At which biaxial strain in the (110) plane does the minimum direct gap of GaN (zinc blende) come to 1.41 eV, within 0.03 eV? Calculations with PBEsol in VASP 6.6.1 are used to answer this. Calculations are available only at the following settings: 0, +1, +2 and +3 %.

The first run, at +1 %, gives 1.57 eV. The value is too high. As a single run gives no direction, a second is made at 0 %, giving 1.73 eV. Drawing a straight line through the last two results gives about +2.0 % for the target. The run is made at +2 %, the nearest available setting, and yields 1.40 eV. This value is acceptable, being within the tolerance, and the search concludes with three runs in all.